# Matching a required formation energy within a set of crystals that contain hafnium

Target: a formation energy of -0.921 eV/atom, within 0.100 eV/atom, among 10 crystals that contain hafnium. Each candidate is calculated with PBEsol in VASP 6.6.1, one after the other. Already known for every candidate is the mean atomic mass, listed here:

```
candidate,structure,mean atomic mass (u)
MgHf2CdO6,Pmn2_1,59
HfRhAs,half-Heusler,119
ZrHfFe4,P-6m2,82
HfTi3CN,Amm2,58
HfNb3O8,I-42m,49
SrCaHfIrO6,I-4,59
ZrHf9,P-6m2,170
BaSrHfPbO6,P4_2/mmc,71
HfTaRu4Si4,P4/mmm,88
KLaHfSnO6,P4/mmm,57
```

The choice of candidate follows a trend from earlier results for crystals that contain hafnium: where the mean atomic mass is higher, the formation energy is mostly higher as well.

First calculated is HfNb3O8. Its formation energy comes out as -2.748 eV/atom. To raise the result, the search moves to a higher mean atomic mass, choosing HfRhAs (119 u). Its result is -0.983 eV/atom. This crystal meets the target of -0.921 eV/atom, found after two runs.